Screening crystals that contain oxygen by density

The question: which of 12 crystals that contain oxygen has a density of 7.018 g/cm³, within 0.200 g/cm³? The density is calculated with SevenNet-l3i5 in SevenNet, one candidate at a time.

We already know the mean atomic mass of every candidate. It is listed below:

| candidate | structure | mean atomic mass (u) |
|---|---|---|
| TiBiO3 | cubic perovskite | 60.97 |
| Sc2ZrSiO7 | Cm | 29.20 |
| Ca4ZnO5 | R-3m | 30.57 |
| ZrHfTi2O8 | P422 | 41.12 |
| SrCO3 | Pnma | 29.53 |
| ZrTiGe2O6 | Pmm2 | 38.03 |
| CaTaO3 | I4/mcm | 53.80 |
| TiNiO3 | R3c | 30.91 |
| LiNbO2 | P-3m1 | 32.96 |
| Sr2TiPbO6 | P4/mmm | 52.63 |
| AlBiO4 | P6_3mc | 49.99 |
| MoTeO6 | I4/m | 39.94 |

The trend holds within crystals that contain oxygen. Earlier results link a higher mean atomic mass to a higher density in most cases. So the mean atomic mass guides the choice.

First candidate: Sr2TiPbO6, with a density of 6.268 g/cm³.

Below the target, so we move to a higher mean atomic mass. TiBiO3 (60.97 u) yields 8.217 g/cm³.

Linear estimate from the last two results: mean atomic mass about 55.84 u. Closest remaining candidate CaTaO3 (53.80 u) gives 7.092 g/cm³.

This is the crystal we were looking for. Its result matches the target, 7.018 g/cm³.